### Finding the biaxial strain in the (001) plane at which PdPt3Si2Ge2 (Pm) reaches a given in-plane stress

The question is at which biaxial strain in the (001) plane the in-plane stress of PdPt3Si2Ge2 (Pm) reaches 2.31 GPa, within 0.50 GPa. I answered it with PBE calculations in GPAW 26.7.0. Settings other than -2.4, -1.2, +1.2 and +2.4 % cannot be run.

The first run, at +2.4 %, gives 4.46 GPa.
The value so far is too high. Since more stretching needs more tensile stress, the next run was −1.2 %, which gave −2.61 GPa.
Drawing a straight line through the last two results puts the target near +1.3 %. I ran the nearest setting, +1.2 %, and got 2.38 GPa.
The result is within the tolerance. The search is finished after three runs.

The runs above, in the order they were done:

| strain (%) | in-plane stress (GPa) |
|---|---|
| 2.4 | 4.46 |
| −1.2 | −2.61 |
| 1.2 | 2.38 |